Search among crystals that contain potassium for a target volume per atom

A crystal with a volume per atom of 35.153 Å³, within 1.000 Å³, is sought among 10 crystals that contain potassium. One candidate at a time is calculated with PBEsol in the unnamed plane-wave code.

Below, each candidate is listed with its known mean atomic mass.

| candidate | structure | mean atomic mass (u) |
|---|---|---|
| KS | P-62m | 36 |
| K2SnCl6 | Fm-3m | 46 |
| KMgF3 | Cmmm | 24 |
| KI | CsCl type | 83 |
| KZn | Fd-3m | 52 |
| KBr | I4mm | 60 |
| KF | rock salt | 29 |
| KBr | zinc blende | 60 |
| KCdCO3F | P-6m2 | 33 |
| KCaInWO6 | F-43m | 47 |

The choice of candidates is guided by earlier results for crystals that contain potassium. In these, the volume per atom is mostly larger when the mean atomic mass is higher. The search starts with KI, which gives 37.908 Å³. Too high a result calls for a lower mean atomic mass. The candidate KBr (I4mm), at 60 u, gives 35.127 Å³. The result agrees with the target of 35.153 Å³ within the tolerance. This crystal is the one looked for.